## Finding the strain along [0001] under uniaxial stress that sets the maximum zone-centre phonon frequency without LO shift of LuScO3 (R3m)

At which strain along [0001] under uniaxial stress does the maximum zone-centre phonon frequency without LO shift of LuScO3 (R3m) reach 619.50 cm⁻¹, within 2.00 cm⁻¹? We answer this with PET-OMat-S calculations in UPET. We can only run the calculations at -1.5, 0, +1.5 and +3 %.

Starting at 0 % yields 607.18 cm⁻¹. The value is too low, but the direction is not yet known. A second run at -1.5 % gives 620.78 cm⁻¹. That matches 619.50 cm⁻¹ within the tolerance, and the search is done. For exactly 619.50 cm⁻¹, interpolation gives about -1.36 %.